# Locating the share of As replaced by Sb at which AlAs (zinc blende) reaches a set mean nearest-neighbour distance

The aim is to find the share of As replaced by Sb at which AlAs (zinc blende) has a mean nearest-neighbour distance of 2.566 Å, to within 0.010 Å. Calculations use PBEsol in Quantum ESPRESSO. The setting can take the values 0, 25, 50, 75 and 100 %, and runs at intermediate settings are not possible.

The search begins at 50 %, which gives 2.532 Å. This is too low, and one run does not show which way to go. A second run at 100 % gives 2.665 Å. The results at 50 % and 100 % bracket the target. A run at 75 %, between the two, yields 2.564 Å. With this, the target is met and the search is complete.